Calculations with LDA, run in VASP, are used to find the pressure that brings the minimum direct gap of Al2Ga2Se3S (P3m1) to 1.79 eV, allowing 0.01 eV either way. The calculations can only be run at a fixed set of settings, however: 0, 1.5, 3 and 6 GPa.

Starting at 0 GPa, we obtain 1.52 eV.
The search began at an extreme setting, and the result came out too low. That leaves settings on one side only. Trying 1.5 GPa next gives 1.54 eV.
The change was in the right direction, though too small. Pushing on to 3 GPa gives 1.61 eV.
A linear estimate from the last two runs points to roughly 6.9 GPa, so the next run is at 6 GPa, the nearest available, giving 1.79 eV.
This falls within the tolerance of the target, and the search ends after four runs.

Here, for completeness, are all the calculations in the order they were done.

| pressure (GPa) | minimum direct gap (eV) |
|---|---|
| 0 | 1.52 |
| 1.5 | 1.54 |
| 3 | 1.61 |
| 6 | 1.79 |